**Screening crystals with the wurtzite structure for a target Debye temperature**

The search covers 13 crystals with the wurtzite structure for a Debye temperature of 232 K ± 30 K. Each candidate is calculated separately with SevenNet-l3i5 in SevenNet. The table gives the known mean atomic mass of every candidate.

| candidate | mean atomic mass (u) |
|---|---|
| ZnTe | 96 |
| SiSn | 73 |
| CdTe | 120 |
| AlN | 20 |
| HgS | 116 |
| InAs | 95 |
| SiC | 20 |
| CuBr | 72 |
| GaN | 42 |
| MoN | 55 |
| InN | 64 |
| InP | 73 |
| BN | 12 |

In earlier results for crystals with the wurtzite structure, the mean atomic mass and the Debye temperature mostly move in opposite directions. A candidate with a higher mean atomic mass is therefore expected to have a lower Debye temperature.

The search starts with InN: Debye temperature is 364 K.

SiSn follows, chosen for its higher mean atomic mass of 73 u. Result: 270 K.

The value is too high. InAs, whose mean atomic mass is higher at 95 u, gives 216 K.

The target is met within the tolerance, and this crystal ends the search.